Among 11 crystals of space group Cmmm that contain oxygen, I searched for one with a Young's modulus of 301 GPa, within 5 GPa. The calculations used MACE-MPA-0+D3(BJ) in MACE 0.3.16, one candidate per run. Here is the mean nearest-neighbour distance of each candidate, taken from earlier calculations.

| candidate | mean nearest-neighbour distance (Å) |
|---|---|
| SiGe2PbO8 | 1.8804 |
| SnSiO4 | 1.8436 |
| VAlO4 | 1.8884 |
| HfGeO4 | 1.9408 |
| SiGeO4 | 1.8157 |
| ScTaN2O | 1.9461 |
| Ba2CaTi3O9 | 2.1292 |
| SrCaZr2O6 | 2.1913 |
| Lu3NbO7 | 2.0779 |
| Zr3GeO8 | 2.0017 |
| Al2TeO6 | 1.8807 |

I went by a trend seen in earlier results for crystals of space group Cmmm that contain oxygen. Those with a larger mean nearest-neighbour distance mostly have a lower Young's modulus.

1. I started with ScTaN2O, which gives 81 GPa.
2. This falls short. SiGeO4 has a smaller mean nearest-neighbour distance, 1.8157 Å, so I tried it next. It gives 421 GPa.
3. The linear estimate from the last two results points to a mean nearest-neighbour distance near 1.8617 Å. The closest remaining candidate is SnSiO4, with 1.8436 Å. Its result is 336 GPa.
4. From the last two runs, a linear estimate gives a mean nearest-neighbour distance of roughly 1.8551 Å. SiGe2PbO8 has 1.8804 Å, the nearest of those left. The result is 288 GPa.

The short answer is that the search found nothing. In total it took four runs. Based on what we computed and on the search rule, the mean nearest-neighbour distance we need lies between 1.8436 Å and 1.8804 Å. I went through the candidates we had not tried yet. None of them has a mean nearest-neighbour distance in that range. The best we got was 288 GPa, for SiGe2PbO8.